Search among crystals of three elements for a specified mean nearest-neighbour distance

Among 10 crystals of three elements, one is sought whose mean nearest-neighbour distance equals 2.8066 Å to within 0.0400 Å. Calculations with MACE-MPA-0 in MACE 0.3.16 are made for a single candidate at a time. The table below lists the known mean atomic mass of each candidate.

```
candidate	mean atomic mass (u)
Y2AsBr3 (P4/mmm)	82.07
Si3GeO8 (Fmm2)	23.74
InCuO2 (P-6m2)	52.59
BaCaAl8 (Cmmm)	39.33
ScBiO3 (R3m)	60.39
NbV3C4 (P4/mmm)	36.72
FeCoNi (I4mm)	57.82
Hf2CN4 (P-3m1)	60.72
Ni5Pd2Pt (Cmmm)	87.67
NaBS2 (Pmc2_1)	24.48
```

Earlier results for crystals of three elements show that those with a higher mean atomic mass mostly have a larger mean nearest-neighbour distance, and this guides the choice of candidates. The first candidate is NbV3C4, whose mean nearest-neighbour distance comes out at 2.0690 Å. With the value below the target, a candidate with a higher mean atomic mass is needed, and Y2AsBr3 (82.07 u) gives 2.8250 Å. The result is within tolerance of the target, which identifies this as the crystal sought.